### Biaxial strain in the (0001) plane and the volume per atom of ZrHfMo4N6 (P3m1)

The target is a volume per atom of 10.86 Å³ for ZrHfMo4N6 (P3m1), within 0.02 Å³. To find the biaxial strain in the (0001) plane that gives it, runs with PBE in VASP were made. Only the following settings are available for the runs: -0.8, 0, +0.8 and +1.6 %.

Starting at 0 %, the calculation yields 10.73 Å³.

It is known that stretching a crystal usually gives it more volume. As the current value is too low, the next setting is +0.8 %, and it gives 10.86 Å³. The target of 10.86 Å³ is met within the tolerance, and no further runs are needed.